## Finding the biaxial strain in the (010) plane at which CaZn2CdO4 (Amm2) reached a chosen mean nearest-neighbour distance

We searched for the biaxial strain in the (010) plane at which CaZn2CdO4 (Amm2) had a mean nearest-neighbour distance of 2.0467 Å, allowing a deviation of 0.0020 Å. All runs used PBEsol in Quantum ESPRESSO 7.5. We restricted ourselves to -1.5, 0, +1.5 and +3 %, because no calculations could be carried out at any other setting.

As a starting point we chose 0 %. The result was 2.0245 Å.
We were too low at this stage. Since stretching a crystal usually moves its atoms apart, we moved to +1.5 %, on the side that should correct this. That run gave 2.0345 Å.
The last two runs defined a straight line, which met the target at about +3.3 %. We chose +3 % as the nearest setting, and it gave 2.0455 Å.
This was within the tolerance, so the search stopped here.